Finding the biaxial strain in the (001) plane that gives Cd2TeSe (P-4m2) a chosen mean nearest-neighbour distance

The question is which biaxial strain in the (001) plane brings the mean nearest-neighbour distance of Cd2TeSe (P-4m2) to 2.766 Å, within 0.001 Å. Runs with optB88-vdW in CP2K are used to find it. The available runs cover the settings 0, +1, +2 and +3 %. No other setting can be run.

Starting at 0 %, the calculation returns 2.748 Å.
It is known that stretching a crystal usually moves its atoms apart. With the current value too low, this fixes the side on which the next setting lies. The run at +2 % gave 2.760 Å.
Drawing a straight line through the last two points places the target near +3.0 %. At +3 %, the nearest setting, the result is 2.766 Å.
At +3 %, the value 2.766 Å lies within the tolerance. The search ends after three runs.

The table below lists every run described above, in the order in which it was made.

| strain (%) | mean nearest-neighbour distance (Å) |
|---|---|
| 0 | 2.748 |
| 2 | 2.760 |
| 3 | 2.766 |